**Searching crystals of four elements for a wanted elastic constant C12**

Which of 13 crystals of four elements has an elastic constant C12 of 93.0 GPa, within 6.0 GPa? We calculate the elastic constant C12 for one candidate at a time with PBEsol in the unnamed plane-wave code.

Earlier calculations provide the volume per atom of every candidate. We collect them in the following table.

| candidate | structure | volume per atom (Å³) |
|---|---|---|
| Sc2GaInO6 | R3 | 11.31 |
| Al4SbAs2P | P3m1 | 23.66 |
| SrMg2ZnIn | I4mm | 25.34 |
| Zn4TeSe2S | P3m1 | 22.88 |
| Sr6SiGeO2 | P4/mmm | 24.88 |
| HfTa2CN2 | P3m1 | 10.97 |
| ZrHfNb2N4 | P3m1 | 10.99 |
| GaAuSiSe4 | I-4 | 24.16 |
| Zn3CdTe3Se | P3m1 | 27.97 |
| AlAgHg2S4 | I-42m | 22.92 |
| LiAgB2Te4 | I-4 | 23.07 |
| Cs4GeSnCl12 | R-3m | 30.25 |
| HfMoSi2C4 | P3m1 | 12.12 |

For crystals of four elements, earlier results suggest that the elastic constant C12 is mostly lower where the volume per atom is larger. We let this guide the search.

We start with Zn3CdTe3Se, which gives 36.7 GPa. Since this falls short, the next candidate should have a smaller volume per atom. We take Zn4TeSe2S, with 22.88 Å³, and get 45.9 GPa. That is too low, so next comes a crystal with a smaller volume per atom: HfMoSi2C4, whose volume per atom is 12.12 Å³. It gives 115.8 GPa. The results so far and the rule that guided the search indicate that the crystal we are after should have a volume per atom between 12.12 Å³ and 22.88 Å³. None of the untried candidates falls in that range, so the search ends here without a match. The closest result was that of HfMoSi2C4, at 115.8 GPa.